The goal: among 9 crystals of space group C2/m, find a mean nearest-neighbour distance of 2.8003 Å. Within 0.0400 Å is fine. The mean nearest-neighbour distance comes from PBEsol, run in the unnamed code, candidate by candidate. We don't have to calculate the mean atomic mass. It's already known for every candidate:

```
candidate  mean atomic mass (u)
Ga2O3                        37
In2O3                        56
ScAlIn2O6                    40
Si                           28
Lu2ScAlO6                    52
Al2O3                        20
Ge                           73
Pb2TeSe                     155
W5Mo3N8                      82
```

In crystals of space group C2/m, earlier results link the two. A higher mean atomic mass mostly means a larger mean nearest-neighbour distance. We let that steer the choice. Let's begin with Ga2O3. We get 1.8672 Å. Below target. Next is Pb2TeSe, whose mean atomic mass is higher, at 155 u. We get 3.0763 Å. That's above the target. We go for a lower mean atomic mass: W5Mo3N8, with 82 u. Result: 2.1483 Å. That was three runs in total. Put the results next to the search rule and we get a window for the mean atomic mass, from 82 u to 155 u. None of the untried crystals fits in that window. The nearest value we saw was for Pb2TeSe: 3.0763 Å.